## Searching crystals of four elements for a crystal with the wanted band gap

The task is to find, among 14 crystals of four elements, one whose band gap is 2.012 eV, within 0.200 eV. I calculate candidates one by one with MS2 in VASP 6.6.1.

The formation energy of each candidate is known from earlier calculations and appears in the table below.

```
candidate    structure  formation energy (eV/atom)
Sc3AlInN5           Cm                      -1.388
Ca6As3BrCl2       P31m                      -1.668
AlInAsN            R3m                      -0.447
Y2AlInN4         I-4m2                      -1.047
Li2TaAsO6         P4/m                      -2.092
Mg4HfTiO8       P222_1                      -3.147
NaNdMgHg         F-43m                      -0.080
Mg4HfTiS8       P222_1                      -1.529
LiNdMgHg         F-43m                      -0.168
Hf2SiSnO8           P2                      -2.959
CaGeSn2O6       P4/mmm                      -1.748
TiSnPb2O6        Fm-3m                      -2.031
K4Ta3NbS12         R3m                      -1.025
Hf2SiGeO8        I-4m2                      -3.071
```

The choice follows a trend from earlier results for crystals of four elements: a higher formation energy mostly comes with a smaller band gap.

1. My first calculation is for Hf2SiSnO8 and gives 4.138 eV.
2. The value is too high. Next is Ca6As3BrCl2, with a higher formation energy of -1.668 eV/atom, and it gives 2.084 eV.

This lies within the tolerance, so the search ends with this crystal after two runs.